Task: find the biaxial strain in the (001) plane at which SiGe2SnO8 (C2/m) has a mean nearest-neighbour distance of 1.810 Å, within 0.002 Å. The runs use LDA in the unnamed code. The available settings are -3, -1.5, 0, +1.5 and +3 %, and no others.

We begin at 0 % and get 1.829 Å.

The current value is too high. Physics tells us that stretching a crystal usually moves its atoms apart. This points to -1.5 %, which gives 1.819 Å.

A straight line through the last two runs reaches the target at about -2.8 %. The nearest available setting is -3 %. It gives 1.809 Å.

That is close enough. The search took three runs.